At which share of Cd replaced by Zn does the band gap of CdTe (zinc blende) reach 1.53 eV, to within 0.03 eV? Calculations with r2SCAN in the unnamed plane-wave code answer this. Runs are possible only at 0, 25, 50, 75 and 100 %.

The search begins at 25 %, which gives 1.27 eV. This falls short, but a single run gives no direction. A second run, at 0 %, gives 1.17 eV. A straight line through the two latest points meets the target at roughly 90 %. Next is 100 %, the nearest available, giving 1.79 eV.

On a linear estimate the target lies at about 58 %. The nearest setting that can be used is 50 %. It gives 1.34 eV. The last two runs, joined by a straight line, point to about 71 %. The run is made at 75 %, the nearest setting, and gives 1.54 eV. That meets the target of 1.53 eV within the tolerance, so no further runs are needed.